Calculations with PBEsol in Quantum ESPRESSO are used to find the biaxial strain in the (010) plane at which the in-plane stress of NaMnPO4 (Pnma) equals −2.60 GPa to within 0.50 GPa. Only the settings -3, -1.5, +1.5 and +3 % were available for the runs.

The first run, at +3 %, gives 4.19 GPa.
It is known that more stretching needs more tensile stress. With the present value too high, the next run therefore uses −1.5 %, which yields −2.39 GPa.
Since this result is close enough to the target of −2.60 GPa, the search ends.